The aim is to find the shear strain between [010] and [100] at which the minimum direct gap of Al5GaSb6 (Pm) equals 1.305 eV to within 0.007 eV. Calculations were performed with LAK in VASP. Structural relaxation was carried out beforehand with PBEsol. Within this data set, the setting takes the values 0, +1.12, +2.25 and +3.38 % only.

Starting at 0 %, the calculation gives 1.397 eV. A value that is too high at the very end of the range leaves only the settings on one side to be tried, and the search accordingly moved to +2.25 %, where the result was 1.309 eV. The deviation from the target of 1.305 eV is within the tolerance, and the search ends after two runs.